The question to be answered is which of 8 crystals that contain niobium has an effective hole mass of 1.823 mₑ, within 0.060 mₑ. The effective hole mass is calculated for one candidate at a time with PBE in FLEUR MaX-R8.1. Earlier calculations give the band gap of the candidates, which is tabulated below.

| candidate | structure | band gap (eV) |
|---|---|---|
| YNbO4 | P-4m2 | 1.699 |
| TaNbAg2O6 | R3 | 2.036 |
| NbNO | I4_1md | 1.141 |
| ScNbO4 | Cmmm | 2.123 |
| TaNbAg2O6 | R-3 | 1.548 |
| NaLiNb2O4 | P-3m1 | 1.531 |
| NbAu3Se4 | P-43m | 0.403 |
| NbN | I4_1md | 0.316 |

Earlier results for crystals that contain niobium show a tendency for a larger band gap to go with a larger effective hole mass, and this tendency guides the search.

A first calculation is made for NbAu3Se4, giving 0.437 mₑ.

A value below the target calls for a crystal with a larger band gap. The choice falls on YNbO4 (1.699 eV), which yields 1.458 mₑ.

This is too low, so a crystal with a larger band gap is taken next: TaNbAg2O6 (R3), whose band gap is 2.036 eV. It gives 1.834 mₑ.

This result is within the tolerance of the target, so the search among the crystals is complete.